### Which biaxial strain in the (10-10) plane gives YScAl2O6 (P-3m1) the density we want?

At which biaxial strain in the (10-10) plane does the density of YScAl2O6 (P-3m1) reach 4.20 g/cm³, to within 0.01 g/cm³? Calculations with CHGNet 0.3.0 in the chgnet package can answer that. The calculations can only be run at a fixed set of settings: -2.4, -1.2, 0, +1.2 and +2.4 %.

To begin with, a calculation at 0 % yields 4.16 g/cm³.

It is well established that stretching a crystal usually lowers its density. Given that the current value is too low, −1.2 % is the natural next choice, and it yields 4.20 g/cm³.

That is within the tolerance, so the search ends after two runs.